## Finding the share of As replaced by P that gives Ga3SbAs2 (Imm2) a chosen lattice parameter b

For Ga3SbAs2 (Imm2), the aim is a lattice parameter b of 12.44 Å, within 0.02 Å. The share of As replaced by P is varied, and each setting is calculated with PET-OMat-S in UPET. Calculations are available only at 0, 25, 50, 75 and 100 %.

The search begins at 0 %, which yields 12.53 Å.

The first run used an extreme setting, and its value was too high. Only settings on one side therefore remain. The next run uses 50 %. It gives 12.35 Å.

Fitting a straight line through the last two runs suggests about 25 %. At 25 %, the nearest available setting, the value is 12.44 Å.

With this value the target is reached within the tolerance. The search is complete.